**Finding the biaxial strain in its plane that gives GeBiSbTe4 (single layer) a wanted mean nearest-neighbour distance**

This entry determines, by PBEsol calculations in VASP 6.6.1, the biaxial strain in its plane at which GeBiSbTe4 (single layer) attains a mean nearest-neighbour distance of 2.975 Å within 0.001 Å. Calculations can be done at -0.5, 0, +0.5 and +1 % and at no other settings.

The run at 0 % comes first and gives 2.971 Å. Because stretching a crystal usually moves its atoms apart, a value that is too low tells me which side to search. I choose +1 % and obtain 2.980 Å. A linear estimate from the last two runs puts the target near +0.44 %. I run at +0.5 %, the closest available setting, and get 2.975 Å. The result falls inside the tolerance, and I stop the search at this point.